The aim is a maximum zone-centre phonon frequency without LO shift of 223 cm⁻¹, within 7 cm⁻¹, among 13 crystals that contain tellurium. Each candidate gets its own PET-OMat-S calculation in UPET 0.3.1. Known mean nearest-neighbour distances of the candidates, taken from earlier calculations:

```json
[
  {"candidate": "RbLuTeSe", "structure": "Pmm2", "mean nearest-neighbour distance (Å)": 2.9182},
  {"candidate": "Zn3PbTe2Se2", "structure": "R3m", "mean nearest-neighbour distance (Å)": 2.6118},
  {"candidate": "Mg2HgTe3", "structure": "I-4m2", "mean nearest-neighbour distance (Å)": 2.8300},
  {"candidate": "ZnCdTeSe", "structure": "R3m", "mean nearest-neighbour distance (Å)": 2.5842},
  {"candidate": "Sr3Te2Se", "structure": "P-6m2", "mean nearest-neighbour distance (Å)": 3.2875},
  {"candidate": "MnZnTeSe", "structure": "P3m1", "mean nearest-neighbour distance (Å)": 2.7591},
  {"candidate": "Mg5TeSe2S2", "structure": "I-4m2", "mean nearest-neighbour distance (Å)": 2.5641},
  {"candidate": "Y2Ni2SiTe", "structure": "R3m", "mean nearest-neighbour distance (Å)": 2.6158},
  {"candidate": "Mn2TeSe", "structure": "R-3m", "mean nearest-neighbour distance (Å)": 2.7478},
  {"candidate": "Zn4HgTe5", "structure": "I-4", "mean nearest-neighbour distance (Å)": 2.6987},
  {"candidate": "CoGe2TeO6", "structure": "Fm-3m", "mean nearest-neighbour distance (Å)": 2.1095},
  {"candidate": "Zn2Ge2Te3Se", "structure": "P4/mmm", "mean nearest-neighbour distance (Å)": 2.7752},
  {"candidate": "LiYTe2", "structure": "R-3m", "mean nearest-neighbour distance (Å)": 3.0563}
]
```

Previous data on crystals that contain tellurium link a larger mean nearest-neighbour distance to a lower maximum zone-centre phonon frequency without LO shift in most cases, and that steers which candidate comes next. For Mg5TeSe2S2, the first candidate, the calculated maximum zone-centre phonon frequency without LO shift is 344 cm⁻¹. Above target, so the next pick is Zn2Ge2Te3Se, whose mean nearest-neighbour distance, 2.7752 Å, is larger. Result: 164 cm⁻¹. The two most recent results, joined by a straight line, point to a mean nearest-neighbour distance of roughly 2.7060 Å. Zn4HgTe5, with 2.6987 Å, is the nearest remaining candidate, and its calculation gave 169 cm⁻¹. Too low. Next is Zn3PbTe2Se2, which has a smaller mean nearest-neighbour distance (2.6118 Å), giving 219 cm⁻¹. After four runs, Zn3PbTe2Se2 hits the target of 223 cm⁻¹ with 219 cm⁻¹.